A sequence of runs with r2SCAN in VASP is carried out to identify the share of Ge replaced by Sn at which the lattice parameter a of Si5Ge3C4 (Pm) equals 4.9887 Å within 0.0500 Å. The settings considered here are restricted to 0, 33.3, 66.7 and 100 %.

An initial run is made at 0 % and results in 4.8715 Å.

The first calculation used the setting at one end of the range and gave a value below the target. The search was accordingly restricted to the remaining side, where 66.7 % yielded 5.1982 Å.

A straight line through the last two runs reaches the target at about 24 %. The nearest available setting, 33.3 %, gives 5.0072 Å.

The target of 4.9887 Å is thus reached at 33.3 %, with 5.0072 Å.